**Search for the pressure at which VSi2B (R3m) reaches a set lattice parameter a**

Using GPAW 26.7.0 with PBE, I determine at which pressure the lattice parameter a of VSi2B (R3m) is 2.955 Å, to within 0.003 Å. The protocol allows runs at 0, 2, 4 and 8 GPa and at no other settings.

My first calculation is at 2 GPa, with a result of 3.000 Å.

The result so far is too high. Since pressure usually shortens the lattice parameters, I move to 4 GPa, which gives 2.985 Å.

From a straight line through the last two results, I expect the target near 8.0 GPa. At 8 GPa, the nearest setting I can use, the result is 2.957 Å.

This meets the target of 2.955 Å: at 8 GPa, the value is 2.957 Å. The search took three runs.